## Work function of films that contain tellurium: search for a set value

Of 12 films that contain tellurium, one with a work function of 2.698 eV, within 0.020 eV, is sought. Each candidate is calculated in turn with r2SCAN in VASP.

Values of mean nearest-neighbour distance from earlier calculations are as follows.

<table>
<tr><th>candidate</th><th>crystal structure</th><th>film</th><th>mean nearest-neighbour distance (Å)</th></tr>
<tr><td>Pb3TeSe2(010)</td><td>C2/c</td><td>6.6 Å</td><td>3.04</td></tr>
<tr><td>LaTe(110)</td><td>rock salt</td><td>11.3 Å</td><td>3.18</td></tr>
<tr><td>PtTe(10-10)</td><td>NiAs type</td><td>11.0 Å</td><td>2.77</td></tr>
<tr><td>In2TeSe(11-20)</td><td>R-3m</td><td>6.4 Å</td><td>2.90</td></tr>
<tr><td>GeSb2Te2Se2(10-11)</td><td>R-3m</td><td>7.1 Å</td><td>2.63</td></tr>
<tr><td>GaIn2Te3(100)</td><td>C2/m</td><td>6.4 Å</td><td>2.91</td></tr>
<tr><td>GeSnSb2Te5(010)</td><td>Cm</td><td>9.3 Å</td><td>2.85</td></tr>
<tr><td>Sn4PbTe4Se(100)</td><td>I4/mmm</td><td>6.6 Å</td><td>2.95</td></tr>
<tr><td>RhTe2(001)</td><td>Pa-3</td><td>12.9 Å</td><td>2.64</td></tr>
<tr><td>ReMoTe2S2(110)</td><td>Imm2</td><td>5.0 Å</td><td>2.47</td></tr>
<tr><td>NiTeSe(11-20)</td><td>P3m1</td><td>5.6 Å</td><td>2.37</td></tr>
<tr><td>ReTeS(001)</td><td>F-43m</td><td>5.0 Å</td><td>2.46</td></tr>
</table>

The choice is guided by earlier results for films that contain tellurium, in which those with a larger mean nearest-neighbour distance mostly have a smaller work function.

Starting with In2TeSe(11-20), the work function comes out as 4.609 eV.

The result exceeds the target. Next: Pb3TeSe2(010), whose mean nearest-neighbour distance is larger (3.04 Å). Result: 4.535 eV.

Since the last result is too high, the next candidate has a larger mean nearest-neighbour distance: LaTe(110), at 3.18 Å, giving 2.686 eV.

The target is 2.698 eV, and this crystal meets it. Total: three runs.